For Ge5Te3Se2 (R-3m), which pressure gives a change in volume per atom of -3.357 %? A result within 0.100 % counts. We find out with TPSS in VASP. Only a fixed set of settings can be run: 0.5, 1, 1.5 and 2 GPa.

The first try is at 1 GPa, and it gives -1.760 %. This is above the target. One point alone shows no direction, so we add a run at 0.5 GPa. It gives -0.899 %.

The linear estimate from the last two runs is about 1.93 GPa. The nearest setting is 2 GPa. There we get -3.373 %. Good, that is within the tolerance. No more runs are needed.